Goal: one of 10 films that contain antimony with an electron affinity of 3.67 eV, within 0.04 eV. Candidates are calculated singly with PBE in GPAW 26.7.0. For each candidate, the mean nearest-neighbour distance from earlier calculations is:

```json
[
  {"candidate": "Sn2Sb2Se5(010)", "crystal structure": "Cm", "film": "11.8 Å", "mean nearest-neighbour distance (Å)": 2.6682},
  {"candidate": "GaSb(11-20)", "crystal structure": "wurtzite", "film": "4.4 Å", "mean nearest-neighbour distance (Å)": 2.6348},
  {"candidate": "Al2SbAs(11-20)", "crystal structure": "R3m", "film": "10.6 Å", "mean nearest-neighbour distance (Å)": 2.5218},
  {"candidate": "BiSbTe2S(010)", "crystal structure": "C2/m", "film": "4.2 Å", "mean nearest-neighbour distance (Å)": 2.6485},
  {"candidate": "CdSbS2Cl(001)", "crystal structure": "Pnma", "film": "12.8 Å", "mean nearest-neighbour distance (Å)": 2.5076},
  {"candidate": "GaIn2SbAs2(11-20)", "crystal structure": "P3m1", "film": "8.8 Å", "mean nearest-neighbour distance (Å)": 2.6038},
  {"candidate": "BiSbSe3(100)", "crystal structure": "Pnma", "film": "17.4 Å", "mean nearest-neighbour distance (Å)": 2.7202},
  {"candidate": "Ga3SbAs2(100)", "crystal structure": "I-4m2", "film": "6.3 Å", "mean nearest-neighbour distance (Å)": 2.5319},
  {"candidate": "Al3Ga3Bi2SbAs3(010)", "crystal structure": "Cm", "film": "6.4 Å", "mean nearest-neighbour distance (Å)": 2.5513},
  {"candidate": "Al2InSb3(11-20)", "crystal structure": "P3m1", "film": "4.5 Å", "mean nearest-neighbour distance (Å)": 2.6756}
]
```

Earlier results for films that contain antimony show that those with a larger mean nearest-neighbour distance mostly have a smaller value of electron affinity. I use this to choose the next candidate. My first run is for Al2SbAs(11-20), and the result is 4.42 eV. The result is above the target. Next is Al2InSb3(11-20), with a larger mean nearest-neighbour distance of 2.6756 Å, which gives 3.70 eV. With this crystal the search is complete after two runs.